The task is to find the biaxial strain in the (0001) plane that puts the volume per atom of Sb (R-3m) at 30.30 Å³, with a tolerance of 0.06 Å³. We calculate with SCAN, using VASP. The available settings are -2, -1, 0, +1 and +2 %. There are no runs at any other setting.

At 0 %, the result is 30.01 Å³. Current value: too low. The physics says that stretching a crystal usually gives it more volume, so the next setting is +2 %, and it yields 30.60 Å³. On a straight line through the last two results, the target sits at about +1.0 %. At +1 %, the nearest setting, we get 30.30 Å³. That is close enough to 30.30 Å³, within the tolerance, so the search ends after three runs.